**Finding the biaxial strain in the (010) plane at which NaLaZr2O6 (Pmma) reaches a set density**

Which biaxial strain in the (010) plane brings the density of NaLaZr2O6 (Pmma) to 5.157 g/cm³, within 0.010 g/cm³? Calculations with r2SCAN, done in VASP, settle this. The available settings are 0, +1.2, +2.4 and +3.6 %. No other setting can be run.

Run 1 is at 0 %. It gives 5.427 g/cm³.

The value is too high. We know that stretching a crystal usually lowers its density. So we move to +2.4 %. The result is 5.251 g/cm³.

Drawing a straight line through the last two results points to about +3.7 %. The next run is at +3.6 %, the nearest possible. It gives 5.161 g/cm³.

The result is close enough to the target. No further run is needed.